The question here is at which biaxial strain in the (11-20) plane the minimum direct gap of Zn3BeS4 (P3m1) reaches 2.92 eV, within 0.02 eV. We answer it with r2SCAN calculations in VASP. The calculations are restricted to the following settings: -2, -1, 0, +1 and +2 %.

The initial setting is 0 %, and it gives 3.22 eV. That result is too high. To see which direction lowers it, a second run is made at −1 %, giving 3.28 eV. Since the step increased the distance to the target, the next setting is +2 %, on the other side. It gives 2.91 eV. This is within the tolerance of the target, so the search ends here.